We sought to identify which of 10 films with (010) faces has an ionisation energy of 3.23 eV, to within 0.10 eV, by calculating the ionisation energy of one candidate at a time with PBE in GPAW 26.7.0.

The mean nearest-neighbour distance of each candidate, as obtained in earlier calculations, appears in the table below.

<table>
<tr><th>candidate</th><th>crystal structure</th><th>film</th><th>mean nearest-neighbour distance (Å)</th></tr>
<tr><td>Ga2Te3(010)</td><td>Cc</td><td>6.4 Å</td><td>2.5999</td></tr>
<tr><td>Na2S(010)</td><td>Pnma</td><td>4.3 Å</td><td>2.6435</td></tr>
<tr><td>BaSeS(010)</td><td>Cc</td><td>7.4 Å</td><td>2.5820</td></tr>
<tr><td>Cd2SnO4(010)</td><td>Pbam</td><td>15.2 Å</td><td>2.1277</td></tr>
<tr><td>Zn4SeS3(010)</td><td>Cm</td><td>5.9 Å</td><td>2.3159</td></tr>
<tr><td>KYC4(010)</td><td>C2/m</td><td>9.7 Å</td><td>1.7490</td></tr>
<tr><td>TiSiO4(010)</td><td>Cmmm</td><td>9.5 Å</td><td>1.8414</td></tr>
<tr><td>HfTiS4(010)</td><td>Pc</td><td>18.6 Å</td><td>2.4155</td></tr>
<tr><td>Ga2S3(010)</td><td>Cc</td><td>13.1 Å</td><td>2.2693</td></tr>
<tr><td>Ta2AsP(010)</td><td>Imm2</td><td>3.4 Å</td><td>2.4652</td></tr>
</table>

Among films with (010) faces, earlier results show that a larger mean nearest-neighbour distance generally goes with a lower ionisation energy. This trend guided the choice of candidates. HfTiS4(010) was calculated first, with an ionisation energy of 6.00 eV. With the result above the target, the search moved to Na2S(010), whose mean nearest-neighbour distance is larger at 2.6435 Å, and obtained 3.19 eV. As the value lies within the tolerance, this is the crystal sought, found after two runs.